Here the task is to find which biaxial strain in the (110) plane gives InP (zinc blende) a lattice thermal conductivity at 300 K of 74 W/(m K), within 1 W/(m K), and r2SCAN calculations in VASP do the work. Keep in mind, though, that runs are possible at -2.25, -1.5, -0.75 and 0 % and nowhere in between.

We start at 0 %, which gives 78 W/(m K). The first run lay at the limit of the available settings, and its value is too high. Of the settings left, -0.75 % is taken next. The result is 77 W/(m K). The last step helped but fell short, so the next run is at -2.25 %, further along. It gives 70 W/(m K). From the last two runs, a straight line suggests about -1.39 %. So -1.5 % is next, being the nearest we have, and it comes out at 74 W/(m K). That result is within the tolerance, and the search ends.

Putting it all in one place, the table shows the runs from above in the same order as they were carried out.

| strain (%) | lattice thermal conductivity at 300 K (W/(m K)) |
|---|---|
| 0 | 78 |
| -0.75 | 77 |
| -2.25 | 70 |
| -1.5 | 74 |